## Selection among crystals that contain hafnium by band gap

Problem: from 9 crystals that contain hafnium, find a crystal with a band gap of 1.502 eV (tolerance 0.070 eV). The band gap is computed with HSE06 in VASP for one candidate at a time. The structures were not relaxed with the method used here but were obtained earlier with PBE+D3(BJ).

For all candidates the mean atomic mass is known in advance:

```
candidate	structure	mean atomic mass (u)
HfVSe3S	P3m1	83.1
HfS2	P6_3mc	80.9
HfSeS	P2_1/m	96.5
HfWSe2S2	P3m1	97.4
Hf2Te3Se	P3m1	136.5
ZrHfTiTe6	R3	120.4
ZrHfSe4	P-3m1	97.6
HfTiBr6Cl2	P2	77.7
HfMoTeSe3	P3m1	106.5
```

For crystals that contain hafnium, earlier results suggest that a higher mean atomic mass usually comes with a smaller band gap, so the choice follows that trend.

1. We start with ZrHfTiTe6, which gives 0.000 eV.
2. The last value is too low. Choosing a lower mean atomic mass leads to HfVSe3S, with a mean atomic mass of 83.1 u, which gives 0.000 eV.
3. Since the value falls short of the target, we turn to a crystal with a lower mean atomic mass, HfTiBr6Cl2 (77.7 u). Its result is 2.930 eV.
4. A straight line through the last two results puts the target at a mean atomic mass of about 80.3 u. Of the remaining candidates, HfS2 comes nearest (80.9 u) and gives 1.737 eV.

Taken together, the results so far and the rule that guided the search place the wanted crystal at a mean atomic mass between 80.9 u and 83.1 u. None of the untried candidates falls in that range, so the search ends without a match. The closest result was that of HfS2, at 1.737 eV.